# Screening crystals of space group P2_1/m for a target minimum direct gap

One at a time, candidates from 8 crystals of space group P2_1/m are calculated with PBE0@PBE in GPAW, until one shows a minimum direct gap of 3.1 eV within 0.1 eV. The crystal structures had been relaxed with rev-vdW-DF2 before these calculations. The table below gives the mean atomic mass of every candidate, which is known in advance.

```
candidate  mean atomic mass (u)
GeSnSe2                    87.3
WMoO6                      47.0
PbSeO3                     66.8
MoO3                       36.0
Pb3SO6                     75.0
GeSnSeS                    75.6
Pb3TeO6                    84.5
Pb3SeO6                    79.7
```

In earlier results for crystals of space group P2_1/m, mean atomic mass and minimum direct gap have mostly moved in opposite directions, a higher mean atomic mass going with a smaller minimum direct gap. This helps decide which candidate to try.

First, Pb3SeO6 is calculated. Its minimum direct gap is 4.3 eV. To bring the value down, a crystal with a higher mean atomic mass is chosen: GeSnSe2, at 87.3 u. It gives 1.9 eV. On a straight line through the two latest results, the target corresponds to a mean atomic mass near 83.5 u. Next is Pb3TeO6, the closest of those left at 84.5 u. It gives 3.1 eV. That matches the target of 3.1 eV, and the search stops with this crystal.